The search concerns 11 crystals that contain germanium, and the goal is a band gap of 2.85 eV, within 0.06 eV. With HSE06@PBE in GPAW, the candidates are calculated one at a time. The structures used here are those obtained from a preceding relaxation with PBE.

The table below lists the mean atomic mass of each candidate, which is already known.

| candidate | structure | mean atomic mass (u) |
|---|---|---|
| GePb2SeS2 | P3m1 | 105.0 |
| SiGe3C4 | P-43m | 36.8 |
| Zr3GeO8 | Immm | 39.5 |
| Ge3SnO8 | C2/m | 38.7 |
| GeO2 | Pa-3 | 34.9 |
| Si4GePbN8 | R3m | 36.0 |
| Si3GeSnPbN8 | Pm | 42.5 |
| TaInGe2O6 | P4/mmm | 53.7 |
| Ge2SnN4 | Pm | 45.7 |
| GeSnC14 | Amm2 | 22.5 |
| Si2GePb3C6 | P31m | 68.5 |

Previous results for crystals that contain germanium indicate that a higher mean atomic mass mostly comes with a smaller band gap. Candidates are chosen with this in mind.

1. We begin with Ge2SnN4, which gives 2.11 eV.
2. The result lies below the target. The next candidate therefore has a lower mean atomic mass, namely GeSnC14 at 22.5 u, and gives 2.87 eV.

That matches the target of 2.85 eV within the tolerance, so this is the crystal that was looked for.